Which strain along [111] under uniaxial stress gives SiC (zinc blende) a volume per atom of 10.496 Å³, within 0.030 Å³? Each run is a PBEsol calculation in VASP 6.6.1. Runs are limited to -3, -1.5, 0, +1.5 and +3 %.

Run 1 at 0 % yields 10.354 Å³. The value so far is too low. Since stretching a crystal usually gives it more volume, the next setting is +3 %, which gives 10.611 Å³. On a straight line through the last two runs, the target falls at about +1.7 %. The run at +1.5 %, closest to that, gives 10.481 Å³. This meets the target within the tolerance, and no further runs are needed.